# Finding the biaxial strain in the (10-10) plane at which AlAgO2 (R-3m) reaches the wanted density

We want to know at which biaxial strain in the (10-10) plane the density of AlAgO2 (R-3m) comes to 6.17 g/cm³, give or take 0.01 g/cm³. The calculations were done with PET-OMAD-S in UPET 0.3.1. Keep in mind that we can run it at 0, +0.8, +1.6 and +2.4 %, and at no other setting.

At 0 %, the first calculation gave 6.31 g/cm³. The value so far is too high. Since stretching a crystal usually lowers its density, the next setting belongs on the side that corrects this, so I tried +0.8 %, which gives 6.24 g/cm³. The linear estimate from the two latest runs is about +1.60 %. At +1.6 %, the nearest setting available, the result was 6.17 g/cm³. That meets the target within the tolerance, so there was no need to go further. In all, the search used three runs.